Searching among crystals that contain titanium for a chosen density of states near the Fermi level

The search here runs through 12 crystals that contain titanium, looking for a density of states near the Fermi level of 1.227 states/eV per atom within 0.060 states/eV per atom. Each candidate is calculated in turn with AM05, using VASP.

For every candidate, the mean nearest-neighbour distance is known from previous calculations:

<table>
<tr><th>candidate</th><th>structure</th><th>mean nearest-neighbour distance (Å)</th></tr>
<tr><td>TiVCN</td><td>R3m</td><td>2.070</td></tr>
<tr><td>TiAl</td><td>R-3m</td><td>2.844</td></tr>
<tr><td>TiRu2Mo</td><td>P4/mmm</td><td>2.615</td></tr>
<tr><td>Ti3Cu4</td><td>I4/mmm</td><td>2.562</td></tr>
<tr><td>TiNbCN</td><td>R3m</td><td>2.147</td></tr>
<tr><td>HfTi3</td><td>P4/mmm</td><td>2.882</td></tr>
<tr><td>TiPd</td><td>Pmma</td><td>2.704</td></tr>
<tr><td>HfTi3</td><td>Pmmm</td><td>2.852</td></tr>
<tr><td>Ti3Mn</td><td>Cu3Au type</td><td>2.779</td></tr>
<tr><td>TiWC2</td><td>R-3m</td><td>2.149</td></tr>
<tr><td>TiNbAl2Co4</td><td>P4/mmm</td><td>2.518</td></tr>
<tr><td>ZrTiN2</td><td>P-6m2</td><td>2.175</td></tr>
</table>

Previous results offer a hint for crystals that contain titanium: where the mean nearest-neighbour distance is larger, the density of states near the Fermi level is mostly higher too.

Starting with Ti3Cu4, the calculation gives 0.562 states/eV per atom.

To bring the value up, a crystal with a larger mean nearest-neighbour distance is chosen: HfTi3 (P4/mmm), at 2.882 Å. It gives 1.702 states/eV per atom.

A linear estimate aims at a mean nearest-neighbour distance of about 2.749 Å, and Ti3Mn, at 2.779 Å, is the nearest candidate remaining. It gives 1.700 states/eV per atom.

Since the value is above the target, TiRu2Mo follows, its mean nearest-neighbour distance of 2.615 Å being smaller. It returns 0.730 states/eV per atom.

By a linear estimate from the last two results, the target lies near a mean nearest-neighbour distance of 2.699 Å. The closest remaining candidate is TiPd, at 2.704 Å, which yields 1.187 states/eV per atom.

That matches the target of 1.227 states/eV per atom, so this crystal is the one sought.